In this protocol the pressure is varied until the lattice parameter c of TaIrO4 (P2_1/c), calculated with PBEsol in the unnamed plane-wave code, matches 4.9234 Å within 0.0050 Å. Runs are available at 0, 5, 10, 15 and 20 GPa and at no other setting.

Starting at 0 GPa, we obtain 4.9512 Å. As the current result is too high and pressure usually shortens the lattice parameters, the search continues on the side this indicates, with 10 GPa. That run gives 4.9005 Å.

The linear estimate from the last two runs places the target at roughly 5.5 GPa, so the next run is made at 5 GPa, the nearest setting available. It gives 4.9250 Å. That is close enough to the target, so the search stops at this point, having taken three runs.